The target is an ionisation energy of 6.6 eV, within 0.1 eV, among 14 films that contain cadmium. We evaluate the candidates singly with r2SCAN in the unnamed plane-wave code.

The following table collects the band gap of the candidates, taken from earlier calculations.

| candidate | crystal structure | film | band gap (eV) |
|---|---|---|---|
| CdTe(10-10) | P3_121 | 17.0 Å | 1.0 |
| CdPbAsP(010) | Cc | 4.3 Å | 1.0 |
| In4CdSb4S(11-20) | R3m | 6.8 Å | 0.7 |
| Cd3SeS2(100) | Imm2 | 8.4 Å | 2.0 |
| CdCN2(11-20) | R-3m | 12.3 Å | 2.5 |
| Cd5Se4S(100) | Imm2 | 6.5 Å | 1.9 |
| Zn2Cd2HgS5(11-20) | R3m | 6.0 Å | 2.2 |
| CdHClO(11-20) | P6_3mc | 9.1 Å | 3.5 |
| CdHg2Te2Se(11-20) | P3m1 | 4.6 Å | 1.8 |
| MgCdSeS(11-20) | P3m1 | 8.3 Å | 2.8 |
| CdSe(110) | zinc blende | 11.0 Å | 1.7 |
| Cd4TeS3(11-20) | R-3m | 7.8 Å | 0.6 |
| Zn2Cd3Se2S3(11-20) | R3m | 6.1 Å | 2.2 |
| CdHgTeS(11-20) | R3m | 6.5 Å | 1.3 |

Earlier work on films that contain cadmium shows the ionisation energy mostly rising together with the band gap, so candidates with a larger band gap are expected to have a higher ionisation energy. For CdPbAsP(010), the first candidate, we obtain an ionisation energy of 5.4 eV. Since the value lies below the target, we choose a larger band gap and calculate CdCN2(11-20) (2.5 eV), which gives 5.1 eV. The rule of thumb fails for CdCN2(11-20), whose result moves away from the target, showing that the band gap does not settle everything. The search proceeds. Since the value lies below the target, we choose a larger band gap and calculate CdHClO(11-20) (3.5 eV), which gives 7.3 eV. Since the value lies above the target, we choose a smaller band gap and calculate MgCdSeS(11-20) (2.8 eV), which gives 6.5 eV. That matches the target of 6.6 eV, and the search stops after four runs.